Which of 12 crystals that contain carbon has a transverse speed of sound of 4.0 km/s, within 0.2 km/s? To find out, I calculated the transverse speed of sound for one candidate at a time. I used r2SCAN in VASP.

The table below lists the volume per atom of each candidate. These values come from earlier calculations.

```
candidate	structure	volume per atom (Å³)
Ti4C3N	Pm-3m	9.98
SiC3	Imm2	8.09
NbC	WC type	11.59
ZrMoC2	P4/mmm	11.58
InC	rock salt	13.79
YScC3N6	Cm	11.87
HfC	rock salt	12.43
CdCN2	R-3m	13.32
Nb4CN3	Pm-3m	10.86
ZrTaC2	P4/mmm	12.00
Si3C	Imm2	14.85
SiC	rock salt	8.18
```

Earlier results for crystals that contain carbon show a trend. Those with a larger volume per atom mostly have a lower transverse speed of sound. We use this to guide the choice. I started with Ti4C3N. The calculation gives 6.4 km/s. This is too high. The next choice is HfC, which has a larger volume per atom of 12.43 Å³. Its result is 4.0 km/s. This crystal meets the target. No further candidates need to be checked.